Adjusting biaxial strain in the (001) plane to set the mean nearest-neighbour distance of SiSn (Cm)

The question was at which biaxial strain in the (001) plane the mean nearest-neighbour distance of SiSn (Cm) reached 2.468 Å, within 0.001 Å. It was answered with LDA calculations in CP2K 2026.2. Runs were available for -1.5, -1, -0.5 and 0 %, and only for these.

At 0 %, the starting point, the result was 2.470 Å.

It is known that stretching a crystal usually moves its atoms apart. With the value too high, −0.5 % was chosen next and gave 2.464 Å.

For the target of 2.468 Å, the search stopped at the neighbouring settings −0.5 % and 0 %, whose results lay on opposite sides of it and outside the tolerance. Of these, 0 % came closer, with 2.470 Å. A straight-line estimate between the two gave about −0.17 %.